For LuN (rock salt) I look for the share of Lu replaced by Ti at which the density comes to 5.509 g/cm³, within 0.300 g/cm³, using PET-OMAD-S calculations in UPET 0.3.1. I can only run the calculation at 0, 25, 50, 75 and 100 %, so I will restrict the search to these settings.

To start, I take 25 % and get 11.064 g/cm³. The value is too high. With only one run I cannot yet tell in which direction to move, so I make a second run at 50 %, which gives 9.576 g/cm³. The last step went the right way but not far enough, so I go on to 75 %. This gives 7.667 g/cm³. That moved in the right direction, though not far enough. The next run is at 100 %, further on, and gives 5.536 g/cm³. This is close enough to the target of 5.509 g/cm³, and the search ends after four runs.

For reference, here are all of these runs in the order I carried them out.

```
share replaced (%)  density (g/cm³)
25                           11.064
50                            9.576
75                            7.667
100                           5.536
```